What pressure brings the lattice parameter c of BaSrO2 (P4/mmm) to 5.2783 Å, within 0.0100 Å? This was settled by calculations with PET-OMAD-S, using UPET. Runs can only be carried out at the following settings: 0, 3, 6 and 12 GPa.

At 0 GPa, the first run gave 5.3342 Å.

It is known that pressure usually shortens the lattice parameters. With the current value too high, the search was therefore moved to 3 GPa, where 5.2721 Å was found.

The target of 5.2783 Å is met within the tolerance, so no further runs were needed.